Tuning the band gap of Sc5Al3N8 (Cmm2) through the share of Al replaced by In

To find the share of Al replaced by In at which Sc5Al3N8 (Cmm2) attains a band gap of 0.556 eV, within 0.040 eV, we performed a series of PBE calculations with CP2K 2026.2. The geometries underlying these results were relaxed with PBEsol in a preceding step. Since runs are possible only at 0, 33.3, 66.7 and 100 %, the answer is restricted to these values.

We began at 66.7 %, where the calculation yields 1.346 eV. Being too high, this result called for a second run to establish the direction of change. At 33.3 %, we obtain 0.980 eV.

Although the change went the right way, it was too small, and the next calculation was therefore made further on, at 0 %. It yields 0.574 eV. This value lies within the tolerance, so the search was complete after three runs.